I want to find, among 12 crystals of space group R-3m that contain chlorine, one with a band gap of 4.10 eV, within 0.20 eV. I compute the candidates one after another with PBE in Quantum ESPRESSO.

Known values of the volume per atom, from earlier calculations, for each candidate:

| candidate | volume per atom (Å³) |
|---|---|
| NaTlCl2 | 28.58 |
| Na2HCl | 19.13 |
| Na2Ti3Cl8 | 23.83 |
| Cd2AsCl | 24.73 |
| Ag2BrCl | 23.46 |
| SnPbCl4 | 28.79 |
| Ga2PCl | 20.66 |
| GePbCl4 | 26.72 |
| SrPbCl4 | 29.11 |
| Na2V3Cl8 | 23.82 |
| In2PCl | 25.66 |
| CsNaCl2 | 32.44 |

Earlier results for crystals of space group R-3m that contain chlorine show that those with a larger volume per atom mostly have a larger band gap. I use this to guide the choice of the next candidate.

The first candidate is SnPbCl4, which gives 3.00 eV. With the result below the target, I go to a larger volume per atom and calculate CsNaCl2 (32.44 Å³). It gives 4.60 eV. With the result above the target, I go to a smaller volume per atom and calculate SrPbCl4 (29.11 Å³). It gives 4.15 eV. The result is close enough to 4.10 eV, so this crystal is my answer.